It is to be found which of 9 crystals of 5 elements reaches a band gap of 2.467 eV to within 0.100 eV. For this, PBEsol calculations in GPAW are run on one candidate at a time. The mean atomic mass of each candidate is already known and is listed below.

```
candidate,structure,mean atomic mass (u)
ZrZn2Cu4GeS8,Amm2,50
Zr2Si2GeSnN8,Pm,39
ZrNbSnPbO6,Imm2,61
Mg2Zn2SiGeO8,Imm2,29
Ca2Mg2ScHfGe4,Amm2,64
Al2GaInTe3Se,Immm,88
BaSrZrHfO6,Cm,59
CsKAgBiBr6,F-43m,97
KBaZrNbO6,F-43m,46
```

For crystals of 5 elements, it is known from earlier results that a higher mean atomic mass mostly goes with a smaller band gap. Candidates are chosen with this in mind.

A first calculation was made for CsKAgBiBr6, giving 1.048 eV. The value is too low. The search moves to a lower mean atomic mass. For Ca2Mg2ScHfGe4, with 64 u, the result is 0.000 eV. The result for Ca2Mg2ScHfGe4 moved away from the target, against the rule of thumb, so the mean atomic mass is evidently not all that counts. The search was continued. Since the result was too low, Mg2Zn2SiGeO8 was chosen next for its lower mean atomic mass of 29 u. A value of 2.460 eV was obtained. This crystal is therefore taken to be the one sought, and the search is concluded after three runs.